Target strain normal to the plane of Na2S (antifluorite) and the corresponding biaxial strain in the (110) plane

The question is at which biaxial strain in the (110) plane the strain normal to the plane of Na2S (antifluorite) comes to -1.069 %, within 0.200 %. It was answered by calculations with PBEsol using Quantum ESPRESSO. Results can be obtained at -3, -1.5, +1.5 and +3 %, and at no other settings.

At -3 %, the first calculation yielded 2.044 %.

The result up to this point was too high. This, together with the fact that a crystal that is stretched in a plane usually gets thinner across it, led to +1.5 % being calculated next, and -0.963 % was obtained. This result is within the tolerance, so the search was concluded.